**Finding a crystal with a set effective hole mass among crystals that contain phosphorus**

Among 12 crystals that contain phosphorus, one with an effective hole mass of 0.09 mₑ is sought. The tolerance is 0.01 mₑ. Candidates are calculated one after another with LDA in CP2K 2026.2. The crystal structures had been relaxed with PBEsol before these calculations.

Earlier calculations give the band gap for every candidate. They are listed below.

\begin{tabular}{lrr}
\hline
candidate & structure & band gap (eV) \\
\hline
Al2Ga3AsP4 & Cm & 1.40 \\
Al3As2P & Imm2 & 1.46 \\
Al2B2Sb2AsP & R3m & 0.68 \\
Al3SbAsP & Pmm2 & 0.69 \\
Al2Ga4SbAs4P & C2 & 0.49 \\
Cd2Si2Sb3P & C2 & 0.41 \\
NaLaZn2Cd2P4 & Pm & 0.58 \\
Al3Ga2As3P2 & R3m & 1.09 \\
AlPO4 & I-4 & 5.67 \\
Ga5As2P3 & R3m & 0.87 \\
Ga5InP6 & Pmm2 & 1.21 \\
AlGa2AsP2 & Cm & 1.41 \\
\hline
\end{tabular}

The choice of candidates is guided by earlier results. For crystals that contain phosphorus, those with a larger band gap mostly have a larger effective hole mass. The search starts with Ga5InP6. The result is 0.21 mₑ. This result is too high. A crystal with a smaller band gap is therefore next. This is Ga5As2P3, with a band gap of 0.87 eV. It gives 0.15 mₑ. The straight line through the last two results points to a band gap of about 0.53 eV. The next candidate is Al2Ga4SbAs4P, at 0.49 eV. Its value is 0.11 mₑ. The target is lower than this. A smaller band gap is needed. Cd2Si2Sb3P, with 0.41 eV, yields 0.09 mₑ. The result matches the target of 0.09 mₑ within the tolerance. The search ends with this crystal.